The question for Si2GeO6 (C222) is at which biaxial strain in the (100) plane its volume per atom reaches 14.78 Å³, within 0.03 Å³. We answer it with PBEsol calculations in the unnamed plane-wave code. The choice is restricted to the settings we can actually run, which are 0, +1.2, +2.4 and +3.6 %.

Our first run is at 0 %. It comes out at 14.63 Å³. So far the result is too low. We know that stretching a crystal usually gives it more volume, so that points to +2.4 % as the next setting. It gives 14.98 Å³. A straight line through the last two runs reaches the target at about +1.0 %. The nearest available setting is +1.2 %, which gives 14.80 Å³. That is inside the tolerance, so the search stops here after three runs.